This section concerns the biaxial strain in the (001) plane needed for the density of Sr2Pd3PtAs4 (Cm) to reach 7.96 g/cm³, within a tolerance of 0.02 g/cm³. I ran PET-MAD-S 1.6 calculations in UPET 0.3.1 at successive settings. Calculations can be carried out only at the following settings: -2.4, -1.2, 0, +1.2 and +2.4 %.

I started the search at +1.2 %, which gave 8.04 g/cm³. Given that stretching a crystal usually lowers its density, and that the value so far was too high, the appropriate next setting was +2.4 %. At this setting I found 7.95 g/cm³. The result agrees with the target within the tolerance, and the search was complete after two runs.